**Target bulk modulus of BP (zinc blende) via control of share of P replaced by Sb**

Target: bulk modulus of BP (zinc blende) equal to 114.43 GPa, tolerance 3.00 GPa. Variable: share of P replaced by Sb. Method: PET-OMAD-S. Program: UPET 0.3.1. Runs are available only at the following settings: 0, 25, 50, 75 and 100 %.

First run: setting 100 %, result 98.95 GPa. The initial run, at the outermost available setting, gave a value that is too low. One side of the range is left. 75 % is tried next and yields 115.12 GPa. The result agrees with the target of 114.43 GPa within the tolerance. The search is complete after two runs. Between the calculated points, 114.43 GPa would be reached near 76.1 %, as obtained by interpolation.